I tried to determine the strain along [0001] under uniaxial stress at which AlGaIn2O6 (P-6m2) reaches a band gap of 1.527 eV, allowing a deviation of 0.008 eV. All runs were done with PBE in VASP. Only 0, +1, +2 and +3 % could be used as settings in my runs.

I started at +1 % and got 1.579 eV. The first result was too high. To see which direction would bring it down, I also calculated at +3 % and got 1.509 eV. The target lay between the results at +1 % and +3 %, so I tried +2 %, which lies between them. It gave 1.547 eV. My search ended without a suitable setting. The target of 1.527 eV falls between the results of +2 % and +3 %, and since these are neighbours, there is nothing in between to try. The closest result is 1.509 eV, for +3 %. Interpolating linearly, I would expect the target at about +2.5 %.